### The formation energy across crystals that contain tellurium and the search for a target value

Among 12 crystals that contain tellurium, we look for a formation energy of −0.5995 eV/atom, allowing a tolerance of 0.0100 eV/atom. The formation energy is computed with PET-MAD-S 1.6+D3(BJ) in UPET 0.3.1, one candidate at a time.

As a starting point, the table below gives the volume per atom of each candidate, taken from earlier calculations.

```
candidate	structure	volume per atom (Å³)
Ga3Te2Se	C2/m	29.0
Sb2TeSI2	Pmn2_1	32.9
ZnCd3Te3S	R3m	30.2
Cd4TeSeS2	Pm	28.0
Bi2TeSe2	C2/m	30.7
ZnHg3Te4	P-43m	33.0
Ga2In2TeSeS2	P3	26.7
Cd4Te2SeS	Pmm2	30.4
AlCdAgHgTe4	I-4	32.4
W2Mo2TeSe7	P3m1	21.3
Bi6Te3Se4S2	Cm	30.1
Bi4Sb2Te9	Cm	34.3
```

The choice of the next candidate follows a tendency seen in earlier results for crystals that contain tellurium, where a larger volume per atom mostly goes with a higher formation energy. For Ga3Te2Se, the first candidate, the formation energy comes out as −0.5039 eV/atom. This is too high, so a crystal with a smaller volume per atom comes next: Ga2In2TeSeS2, whose volume per atom is 26.7 Å³. It gives −0.6055 eV/atom. No further crystals need to be examined, since this one meets the target within the tolerance.